## A search among films with (110) faces for a target work function

Among 12 films with (110) faces, one with a work function of 4.47 eV within 0.03 eV is sought. Candidates are calculated one after the other with PBEsol using GPAW. Earlier calculations provide the mean nearest-neighbour distance for every candidate. These values are collected below.

```
candidate	crystal structure	film	mean nearest-neighbour distance (Å)
V2MnCo(110)	P4/mmm	8.1 Å	2.3811
TiMoSi4(110)	F222	8.1 Å	2.4799
Mn3Ge(110)	Fm-3m	8.0 Å	2.4215
Al2Cu(110)	antifluorite	8.1 Å	2.4835
MnNi2Sb(110)	Heusler	4.2 Å	2.4871
CaBe2Ge2(110)	P4/nmm	8.0 Å	2.4423
TiTaSi4(110)	C2/m	10.2 Å	2.4779
WMoSi4(110)	P4/mmm	6.8 Å	2.5445
MnTe(110)	rock salt	9.9 Å	2.7208
Si5Pb(110)	C2/m	11.6 Å	2.3928
Co2NiGe(110)	Heusler	4.0 Å	2.3863
Hf4ZnAu(110)	–	9 Å, Zn at the surface	2.8754
```

The choice of candidates draws on earlier results for films with (110) faces, which indicate that a larger mean nearest-neighbour distance mostly goes together with a smaller work function.

As the first candidate, Mn3Ge(110) is calculated, yielding a work function of 4.68 eV. To lower the result, a candidate with a larger mean nearest-neighbour distance is selected, namely MnNi2Sb(110) (2.4871 Å). It yields 4.47 eV. The deviation from the target lies within the tolerance. This crystal is accordingly the one sought, found after two runs.